Question for this entry: at which biaxial strain in the (0001) plane does the density of MgZn2CdS4 (P3m1) come to 3.77 g/cm³ (within 0.01 g/cm³)? I answer it with SevenNet-0 runs in SevenNet. I can only run the calculations at -2, -1, 0, +1 and +2 %.

First setting tried: 0 %. Result: 3.67 g/cm³.

So far the result is too low. I know that stretching a crystal usually lowers its density, so the next setting to try was −2 %. It gave 3.76 g/cm³. That matches 3.77 g/cm³ within tolerance. Done.